For ZnGeO3 (R3c), we look for the biaxial strain in the (10-10) plane that gives a minimum direct gap of 2.69 eV within 0.03 eV. The minimum direct gap is calculated with HSE06@PBE, using GPAW. The crystal structures were relaxed beforehand with a different method, PBE. The available settings are -2, -1, 0, +1 and +2 %. Values between them cannot be run.

At 0 %, the first run gives 3.05 eV. This is too high. One run does not show which direction to go, so a second run is made at -2 %. It gives 3.33 eV. The linear estimate from the last two runs is about +2.6 %. At +2 %, the nearest available setting, the result is 2.67 eV. The result meets the target of 2.69 eV within the tolerance. The search stops here.